Searching crystals of three elements for a target volume per atom

The task is to find which of 13 crystals of three elements has a volume per atom of 8.6 Å³, within 1.0 Å³. The volume per atom is calculated for one candidate at a time, with MACE-MPA-0 in MACE 0.3.16.

Known values of the mean atomic mass for the candidates are these.

\begin{tabular}{lr}
\hline
candidate & mean atomic mass (u) \\
\hline
NiCu3O4 (Fmmm) & 39 \\
ZrTiGe (I4/mmm) & 71 \\
Ga4P3N (Pm-3m) & 48 \\
CrFeB2 (Pmc2\_1) & 32 \\
Al2Co3Pt3 (Fmmm) & 102 \\
AlPtRu (Cmcm) & 108 \\
InSbTe3 (Cc) & 124 \\
NaBiS2 (P4/mmm) & 74 \\
InCuSe2 (R3m) & 84 \\
HfAlCo2 (P4/mmm) & 81 \\
MgZrN2 (P3m1) & 36 \\
GaIn4Sb5 (I-4m2) & 114 \\
WMoC (Pna2\_1) & 97 \\
\hline
\end{tabular}

Among crystals of three elements, a higher mean atomic mass mostly goes with a larger volume per atom. Earlier results show this. The choice of candidate follows from it. The first candidate is Al2Co3Pt3. Its volume per atom comes out at 13.5 Å³. This lies above the target. The search moves to a lower mean atomic mass. The candidate is InCuSe2 (84 u), and it gives 25.2 Å³. With InCuSe2, the result drifted away from the target. So the mean atomic mass is only a rough guide. The search goes on. Since the value is too high, we try CrFeB2, which has a lower mean atomic mass of 32 u. Result: 8.1 Å³. That is the crystal looked for. No further candidates are needed.